This search looked for a crystal among 11 crystals that contain germanium with a band gap of 0.51 eV, within 0.05 eV. The band gap was computed one candidate at a time, with PW91 in PySCF. The atomic positions and cell shapes came from an earlier relaxation with PBE. The following table lists the candidates with their mean atomic mass, which did not need to be calculated.

\begin{tabular}{lrr}
\hline
candidate & structure & mean atomic mass (u) \\
\hline
Si5Ge3 & P-43m & 44.8 \\
HfGeO3 & cubic perovskite & 59.8 \\
Ge2SnTe3 & Cm & 107.8 \\
GeSb & P4/mmm & 97.2 \\
Mn2Al2GaGe & P4mm & 51.0 \\
GeSn5N8 & Pm & 55.6 \\
TiGeO4 & Cmmm & 30.7 \\
NbGe2 & P6\_222 & 79.4 \\
Si6Ge9Sn & P3m1 & 58.8 \\
SiGe & wurtzite & 50.4 \\
Si3Ge & P3m1 & 39.2 \\
\hline
\end{tabular}

For crystals that contain germanium, earlier results had shown that a higher mean atomic mass mostly went with a smaller band gap. The next candidate was chosen with this in mind.

1. First, Mn2Al2GaGe was calculated, giving a band gap of 0.00 eV.
2. This was too low, so a crystal with a lower mean atomic mass was chosen next: TiGeO4, whose mean atomic mass was 30.7 u. It gave 1.13 eV.
3. A linear estimate from the last two results placed the target at a mean atomic mass of about 41.8 u. The nearest candidate left was Si3Ge (39.2 u), which gave 0.48 eV.

The result was within the tolerance, so this crystal was the one looked for.